Among 11 crystals of 5 elements, a crystal with a formation energy of -1.656 eV/atom, within 0.100 eV/atom, is sought. Candidates are calculated one after the other with PBEsol in VASP 6.6.1.

The volume per atom of each candidate, as known from earlier calculations, is listed in the following table.

```json
[
  {"candidate": "TiFeRuBiO6", "structure": "R3", "volume per atom (Å³)": 11.387},
  {"candidate": "LaTiAlPbO6", "structure": "F-43m", "volume per atom (Å³)": 11.376},
  {"candidate": "BaCaZrHfO6", "structure": "Pm", "volume per atom (Å³)": 13.898},
  {"candidate": "Ba2Zr3HfSn2O12", "structure": "Cm", "volume per atom (Å³)": 14.475},
  {"candidate": "BaSrNiAsO6", "structure": "P4/nmm", "volume per atom (Å³)": 11.544},
  {"candidate": "Zn2Ge2SbAsP2", "structure": "P1", "volume per atom (Å³)": 22.265},
  {"candidate": "Ga4In4Bi3SbAs4", "structure": "R3m", "volume per atom (Å³)": 29.510},
  {"candidate": "MgZn2Si2GeP6", "structure": "Cm", "volume per atom (Å³)": 19.970},
  {"candidate": "Zn2Hg2As2BrCl", "structure": "P3m1", "volume per atom (Å³)": 26.255},
  {"candidate": "Li2In4Bi2SeS3", "structure": "C2", "volume per atom (Å³)": 27.326},
  {"candidate": "ZrHfTi2Nb2N6", "structure": "P3m1", "volume per atom (Å³)": 10.461}
]
```

For crystals of 5 elements, it is known from earlier results that a larger volume per atom mostly goes with a higher formation energy. Candidates are chosen with this in mind. A first calculation was made for MgZn2Si2GeP6, giving -0.161 eV/atom. Since the result was too high, TiFeRuBiO6 was chosen next for its smaller volume per atom of 11.387 Å³. A value of -1.605 eV/atom was obtained. This is the crystal that was looked for, and no further candidates are examined. In total, two runs were required.